The aim was to find which of 10 crystals of space group R3c has a lattice parameter a of 5.1129 Å, within 0.0200 Å. Candidates were calculated one after another using r2SCAN+rVV10 in the unnamed plane-wave code.

For all candidates, the mean atomic mass is known in advance, as listed below.

\begin{tabular}{lr}
\hline
candidate & mean atomic mass (u) \\
\hline
MgTiO3 & 24 \\
LiTaO3 & 47 \\
LiNbO3 & 30 \\
MgSiO3 & 20 \\
MgHfO3 & 50 \\
MgPbO3 & 56 \\
AlInS3 & 48 \\
ScAlO3 & 24 \\
BiFeO3 & 63 \\
GaBiO3 & 65 \\
\hline
\end{tabular}

For crystals of space group R3c, earlier results indicate that the lattice parameter a is mostly larger where the mean atomic mass is higher. The choice of candidates follows this trend.

1. The first calculation, for MgPbO3, gave 5.3827 Å.
2. The last result exceeded the target. We therefore moved to a lower mean atomic mass and calculated AlInS3 (48 u), obtaining 6.3077 Å.
3. The value for AlInS3 moved away from the target, which the rule of thumb did not predict. Other factors besides the mean atomic mass are involved. With the result above the target, we turned to MgSiO3, whose mean atomic mass of 20 u is lower. It yielded 4.8221 Å.
4. The value was too low. The next candidate, LiNbO3, has a higher mean atomic mass of 30 u, and it gave 5.1165 Å.

It is therefore the crystal that was looked for. The search required four runs.